The question addressed was at what biaxial strain in the (100) plane the maximum zone-centre phonon frequency without LO shift of HfSe2 (P2_1/c) would be 232.71 cm⁻¹, with a tolerance of 0.80 cm⁻¹. It was answered by a series of PBE calculations in the unnamed plane-wave code. No settings other than -2, -1, 0, +1 and +2 % could be used for the runs.

A first calculation was carried out at 0 % and gave 236.32 cm⁻¹. This was higher than the target. A single result did not show in which direction to move, so the calculation was repeated at +1 %, which gave 232.31 cm⁻¹. This met the target of 232.71 cm⁻¹ within the tolerance, and no further runs were made. Exactly 232.71 cm⁻¹ would be reached, by interpolation between the runs, at about +0.90 %.